Here it is shown how the strain along [001] under uniaxial stress can be found at which the minimum optical phonon frequency of SiGeO4 (Cmmm) equals 171 cm⁻¹ to within 1 cm⁻¹. Each run is a calculation with PBEsol in Quantum ESPRESSO. For this question, the settings at which runs can be carried out are -2, -1, 0, +1 and +2 %, and no others.

To begin with, a calculation is made at +1 %. It gives 183 cm⁻¹. The result is too high, but with only one run it is not known which way the setting should be changed. A second run is therefore made at 0 %, and 179 cm⁻¹ is obtained. A straight line through the last two runs reaches the target at about −2.0 %. The nearest setting available is −2 %, where 172 cm⁻¹ is obtained. The required accuracy has been reached, and the search is finished with three runs.